At which pressure does the minimum direct gap of Mg2SiO4 (Pnma) reach 6.944 eV, within 0.020 eV? Calculations with HSE06@PBE in GPAW answer this. Relaxation of the structures had been done with PBEsol ahead of these runs. At settings other than 0, 1.5, 3, 4.5 and 6 GPa, no runs can be done.

First run: 0 GPa, giving 6.636 eV. Too low: that was the outcome of the first run, made at the end of the available range. With the search now confined to one side, 1.5 GPa is tried next and gives 6.717 eV. A straight line through the last two runs reaches the target at about 5.7 GPa. The nearest available setting, 6 GPa, gives 6.944 eV. The target of 6.944 eV is met within the tolerance, and the search is complete after three runs.

Run log, in chronological order:

| pressure (GPa) | minimum direct gap (eV) |
|---|---|
| 0 | 6.636 |
| 1.5 | 6.717 |
| 6 | 6.944 |